We look for the share of Se replaced by S that brings the band gap of Bi2Se3 (R-3m) to 1.051 eV, with a tolerance of 0.020 eV, using r2SCAN+D4 calculations in the unnamed plane-wave code. The runs are restricted to 0, 16.7, 50, 83.3 and 100 %, and no other settings can be used.

The first run, at 50 %, gives 0.844 eV. The result is below the target. To find which way to go, we make a second run at 100 %, which gives 1.065 eV. This result is close enough to the target, so no further runs are needed.